## Among crystals of space group P-6m2 that contain sulfur: a crystal with a target minimum direct gap

For 13 crystals of space group P-6m2 that contain sulfur, a minimum direct gap of 3.5 eV is sought, within 0.1 eV. One candidate at a time is calculated, using HSE06@PBE in GPAW 26.7.0. The crystal structures were relaxed beforehand with rev-vdW-DF2. This is a different method.

The mean atomic mass is already known for each candidate. It is listed below.

| candidate | mean atomic mass (u) |
|---|---|
| ZnSnSeS | 73.8 |
| In2SeS | 85.2 |
| Al2SeS | 41.2 |
| CdZnS2 | 60.5 |
| MoSeS | 69.0 |
| MgCdS2 | 50.2 |
| WMoS4 | 68.0 |
| ZnPbS2 | 84.2 |
| GaBS2 | 36.2 |
| ZnGeSeS | 62.3 |
| W3MoS8 | 75.3 |
| CdSnS2 | 73.8 |
| CdHgS2 | 94.3 |

Earlier results for crystals of space group P-6m2 that contain sulfur show that those with a higher mean atomic mass mostly have a smaller minimum direct gap. This is used to guide the choice. For In2SeS, taken first, a minimum direct gap of 1.1 eV is found. Too low a value is found. Next comes GaBS2, whose mean atomic mass is lower, at 36.2 u. The result is 3.5 eV. With this crystal, the search is complete after two runs.